Finding the pressure that gives Cd2GeSnO6 (R3) a chosen band gap

Runs with BLYP in Quantum ESPRESSO 7.5 are used to find the pressure that brings the band gap of Cd2GeSnO6 (R3) to 0.745 eV, within 0.040 eV. The crystal structures come from an earlier relaxation with PBE. Calculations are available only at 0, 4, 8, 12 and 16 GPa.

Starting at 8 GPa, the value is 1.114 eV.

Too high, but a single run gives no direction. A second run at 12 GPa gives 1.278 eV.

By a straight line through the last two points the target lies at about −1.0 GPa. The run at 0 GPa, nearest to it, gives 0.719 eV.

This meets the target of 0.745 eV within the tolerance after three runs.